Which of 15 crystals of the CsCl type has a maximum zone-centre phonon frequency without LO shift of 268 cm⁻¹, within 8 cm⁻¹? The maximum zone-centre phonon frequency without LO shift is calculated for one candidate at a time, with r2SCAN in VASP 6.6.1. For each candidate, the volume per atom has already been calculated. These values are collected in the following table.

| candidate | volume per atom (Å³) |
|---|---|
| CsK | 98.053 |
| CoCu | 11.159 |
| ThAs | 24.331 |
| KI | 39.550 |
| BaHg | 35.903 |
| TiOs | 14.655 |
| InPt | 17.759 |
| GdMg | 28.071 |
| CoW | 13.492 |
| YAu | 23.080 |
| TiRh | 14.815 |
| ZrCu | 17.242 |
| LiAg | 15.555 |
| YAg | 23.816 |
| YCu | 20.864 |

Earlier results for crystals of the CsCl type show that those with a larger volume per atom mostly have a lower maximum zone-centre phonon frequency without LO shift. This guides the choice of the next candidate.

For BaHg, taken first, the result is 72 cm⁻¹. The value is below the target, which points to a smaller volume per atom. Accordingly, CoCu (volume per atom 11.159 Å³) is calculated and gives 272 cm⁻¹. With this value the target of 268 cm⁻¹ is met within the tolerance, and this crystal is taken as the one sought.